## PdSb2 (Pa-3): strain along [110] under uniaxial stress needed for a given mean nearest-neighbour distance

Looking for the strain along [110] under uniaxial stress that gives PdSb2 (Pa-3) a mean nearest-neighbour distance of 2.6701 Å (within 0.0010 Å). Using PBEsol in VASP 6.6.1. We can compute at -3, -2, -1 and 0 % and at no other settings.

At 0 % the value is 2.6736 Å. Value too high at this point. Stretching a crystal usually moves its atoms apart, so we try -1 % next. The run gives 2.6673 Å. -1 % and 0 % are neighbours, and the target of 2.6701 Å falls between their results. Neither is close enough. The search ends without a match. Best is -1 %, at 2.6673 Å. Linear interpolation gives about -0.6 % for the target.